I wanted to know at which pressure the minimum direct gap of Mg4Ga2O7 (P6_3/mmc) reaches 5.43 eV, within 0.03 eV. I answered this with calculations using PBE0@PBE in GPAW. The crystal structures come from an earlier relaxation with PBEsol. I can only run the calculation at the following settings: 0, 4, 8 and 16 GPa.

A first calculation at 0 GPa gives 5.06 eV. At the extreme setting used first, the result was too low. I therefore turned to the remaining side and ran 4 GPa, which gives 5.25 eV. Drawing a straight line through the last two points puts the target at about 7.8 GPa. At 8 GPa, the closest available setting, the result is 5.41 eV. With this result the search is finished, after three runs in total.